## Tuning the band gap of AlCuSe2 (I-42d) through the biaxial strain in the (100) plane

Using the unnamed code with PBEsol, runs at several settings were made to find the biaxial strain in the (100) plane at which the band gap of AlCuSe2 (I-42d) is 0.97 eV, within 0.01 eV. Only the settings -2, -1, 0, +1 and +2 % were available for the runs.

The first run, at 0 %, gives 0.93 eV.

This is too low, and one run alone does not show which way to go, so a second run was made at −1 %, which gives 0.96 eV. Since this result lies within the tolerance, the search was complete after two runs.